**Selection of a crystal with a required change in volume per atom from point defects in crystals that contain tellurium**

The question addressed here is which of 11 point defects in crystals that contain tellurium reaches a change in volume per atom of −4.8 %, with a tolerance of 0.2 %. It is answered by calculating the change in volume per atom with CHGNet 0.3.0 in the chgnet package, candidate by candidate.

Earlier calculations provide the distance to the site's neighbours for every candidate, as given in the following table.

| candidate | crystal structure | defect | mean distance to neighbours (Å) |
|---|---|---|---|
| MnZn2NiTe4 | Pmm2 | 12.5% P, +2% biaxial strain in the (001) plane | 2.3975 |
| GaInCu2Te4 | I-4 | Sn-doped, cell of 32 atoms | 2.9241 |
| MgHg2Te2Se | P3m1 | 12.5% Ag | 2.7253 |
| K2Te | Immm | Sb-doped, +1% biaxial strain in the (110) plane, cell of 24 atoms | 3.7103 |
| Ga2CdTe4 | I-4 | Li-doped, cell of 35 atoms | 2.7433 |
| Mg2ZnCd2HgTe6 | C2 | Bi-doped, cell of 36 atoms | 2.9953 |
| MnNiTeSe | P3m1 | 16.7% P | 2.2767 |
| Cd5Te4S | R3m | I-doped, cell of 30 atoms | 3.1846 |
| AgInTe2 | I-42d | As-doped, cell of 32 atoms | 2.6083 |
| PbTe | rock salt | Bi-doped, cell of 32 atoms | 3.1895 |
| CuTe2 | Pa-3 | Fe-doped, cell of 24 atoms | 2.5905 |

The search is guided by earlier results for point defects in crystals that contain tellurium: in these, a larger distance to the site's neighbours is mostly accompanied by a larger change in volume per atom.

The search begins with Li-doped Ga2CdTe4, for which the calculated change in volume per atom is −1.3 %. That is too high, so the next candidate has a smaller distance to the site's neighbours: MnNiTeSe with 16.7% P, at 2.2767 Å. It gives −4.8 %. This is close enough to the target of −4.8 %, and the search concludes with this crystal after two runs.